Calculations with rigid-ion Morse in LAMMPS 22 Jul 2025 are carried out at several settings of biaxial strain in the (001) plane in order to determine where the density of BaSnO3 (cubic perovskite) reaches 7.28 g/cm³, within 0.01 g/cm³. Runs can be carried out at -3, -2, -1 and 0 % only.

At −3 %, the starting point, the calculation returns 7.46 g/cm³.

With the value too high, the relation that stretching a crystal usually lowers its density determines the side on which to continue. The run at −1 % returns 7.28 g/cm³. This is sufficiently close to 7.28 g/cm³, and the search concludes at this point.